# Selection by surface energy among films that contain platinum

Which of 11 films that contain platinum has a surface energy of 2.156 J/m², within 0.030 J/m²? The surface energy is calculated with EAM in LAMMPS, one candidate at a time.

Earlier calculations give the following values of mean nearest-neighbour distance for the candidates:

```
candidate	crystal structure	film	mean nearest-neighbour distance (Å)
FeNi2Pt(110)	Imma	8.5 Å	2.50
Ni4Pt(100)	C2/m	3.6 Å	2.46
CoNi2Pt3(110)	P4/mmm	5.7 Å	2.56
Ni2Pt(10-11)	P-3m1	10.7 Å	2.47
PdPt2(110)	I4/mmm	7.8 Å	2.69
AuPt(110)	P4/mmm	5.9 Å	2.78
Co3Ni2Pt(001)	I4_1/amd	15.8 Å	2.51
Cu3AgPt2(010)	Amm2	7.4 Å	2.59
MgPd2Pt5(100)	I4/mmm	7.8 Å	2.69
Co2Ni2Pt(11-20)	R3m	5.1 Å	2.47
AuPt3(111)	Cu3Au type	4.6 Å	2.65
```

Among films that contain platinum, those with a larger mean nearest-neighbour distance have mostly had a lower surface energy in earlier results, and the choice of candidates follows this.

First candidate: Co2Ni2Pt(11-20), giving 2.315 J/m². To bring the value down, Co3Ni2Pt(001) with a larger mean nearest-neighbour distance (2.51 Å) is calculated next: 2.038 J/m². A straight line through the last two results puts the target at a mean nearest-neighbour distance of about 2.49 Å. Of those left, FeNi2Pt(110) comes nearest (2.50 Å) and gives 2.175 J/m². This crystal meets the target 2.156 J/m² within the tolerance and ends the search after three runs.